The aim was to find the biaxial strain in the (0001) plane at which the minimum direct gap of CdPbSeS (R3m) reached 1.99 eV, within 0.01 eV. This was answered with LAK calculations in VASP 6.6.1. The structures used here came from an earlier relaxation with r2SCAN+rVV10. Runs were possible only at the following settings: -1.5, 0, +1.5 and +3 %.

The search began at +3 %, which gave 1.84 eV. After the first run at an extreme setting gave a value that was too low, the search was limited to settings on one side. The result for 0 % was 2.03 eV.

The target lay between the results at 0 % and +3 %, so the next run was made at +1.5 %, between the two. It gave 1.99 eV. That met the target of 1.99 eV within the tolerance, so the search stopped.

The runs were made in the following order.

\begin{tabular}{lr}
\hline
strain (\%) & minimum direct gap (eV) \\
\hline
3 & 1.84 \\
0 & 2.03 \\
1.5 & 1.99 \\
\hline
\end{tabular}